Problem: at which share of Ru replaced by Ir does the lattice parameter a of Al6NiRh3Ru2 (Pmmm) reach 3.0202 Å, within 0.0020 Å? Calculations with PBE in the unnamed plane-wave code answer this. The calculations are restricted to the settings 0, 25, 50, 75 and 100 %.

First run: 75 %, result 3.0116 Å. Too low, direction unknown. Second run at 25 %: 3.0308 Å. A line through the last two points meets the target at about 53 %. The run at 50 %, the nearest setting, yields 3.0210 Å. The tolerance is met, so no further run is needed.

The following table gives all runs in chronological order.

```
share replaced (%),a (Å)
75,3.0116
25,3.0308
50,3.0210
```